A screen of crystals that contain lithium by longitudinal speed of sound

The question addressed here is which of 13 crystals that contain lithium reaches a longitudinal speed of sound of 2.68 km/s, allowing a deviation of 0.10 km/s. Candidates were calculated singly with MACE-MPA-0 in MACE.

Each candidate is listed below together with its known mean atomic mass.

\begin{tabular}{lrr}
\hline
candidate & structure & mean atomic mass (u) \\
\hline
LiNbAgBiO6 & R3 & 51.3 \\
LiCdAgSiS4 & I-4 & 47.9 \\
Li2HgSiSe4 & I-42m & 69.8 \\
LiGa2Cd & P2/m & 64.7 \\
Li4TaNb2BiO12 & R3 & 39.8 \\
Li4H3IO3 & P2\_1/m & 18.7 \\
Li4MgCdO4 & C2/m & 22.8 \\
Li2TaSbO6 & R-3 & 41.3 \\
LiAuTe4 & P2/c & 119.1 \\
NaLiTa2O6 & Pmm2 & 48.8 \\
Li3Cu5O4 & C2 & 33.5 \\
LiScO2 & P-6m2 & 21.0 \\
Na7LiSe4 & P-43m & 40.3 \\
\hline
\end{tabular}

In earlier results for crystals that contain lithium, crystals with a higher mean atomic mass have mostly shown a lower longitudinal speed of sound. This observation is used to choose among the candidates. For Li3Cu5O4, the first candidate, the calculated longitudinal speed of sound is 4.83 km/s. The next candidate is LiGa2Cd, selected for its higher mean atomic mass of 64.7 u, since the previous value was too high. Its result is 2.75 km/s. This is the crystal that was looked for, and the search concludes after two runs.